This search covers 14 crystals that contain scandium. It seeks a band gap of 2.54 eV (tolerance 0.10 eV) and calculates it with PBEsol in VASP 6.6.1 for one candidate at a time. The table lists the mean nearest-neighbour distance of every candidate, taken from earlier calculations.

<table>
<tr><th>candidate</th><th>structure</th><th>mean nearest-neighbour distance (Å)</th></tr>
<tr><td>Sc2AlP3</td><td>P-6m2</td><td>2.5998</td></tr>
<tr><td>Ba2ScBiO6</td><td>R-3</td><td>2.2307</td></tr>
<tr><td>Y2Sc5GaN8</td><td>C222</td><td>2.2407</td></tr>
<tr><td>Sc6GaBiC2</td><td>P4/mmm</td><td>2.4128</td></tr>
<tr><td>Sc2GaInN4</td><td>C2/m</td><td>2.1951</td></tr>
<tr><td>Sc3Al2GaN6</td><td>P3m1</td><td>1.9624</td></tr>
<tr><td>LiScO2</td><td>Pnma</td><td>1.9963</td></tr>
<tr><td>Y2ScAlN4</td><td>Cmmm</td><td>2.2215</td></tr>
<tr><td>Sc2AlGaN4</td><td>P4mm</td><td>2.0418</td></tr>
<tr><td>Sc2GaCo</td><td>P4/mmm</td><td>2.7361</td></tr>
<tr><td>ScTaC2</td><td>R-3m</td><td>2.2340</td></tr>
<tr><td>ScInN2</td><td>Pmmm</td><td>2.2543</td></tr>
<tr><td>YScNb2O8</td><td>P2</td><td>1.9505</td></tr>
<tr><td>Sc3InN4</td><td>P2/c</td><td>2.2111</td></tr>
</table>

Among crystals that contain scandium, a larger mean nearest-neighbour distance has mostly gone with a smaller band gap in earlier results, and the choice follows this.

Calculated first, Sc2GaInN4 has a band gap of 1.66 eV. Below the target. A smaller mean nearest-neighbour distance is tried with Sc2AlGaN4 (2.0418 Å), which gives 0.21 eV. The rule of thumb fails for Sc2AlGaN4, whose result moved off target. Since mean nearest-neighbour distance is not all that counts, more candidates follow. To bring the value up, YScNb2O8 follows, whose mean nearest-neighbour distance of 1.9505 Å is smaller. Result: 3.36 eV. A straight line through the last two results puts the target at a mean nearest-neighbour distance of about 1.9743 Å. Of those left, Sc3Al2GaN6 comes nearest (1.9624 Å) and gives 2.59 eV. This is the crystal the search was for, and no further candidate is checked.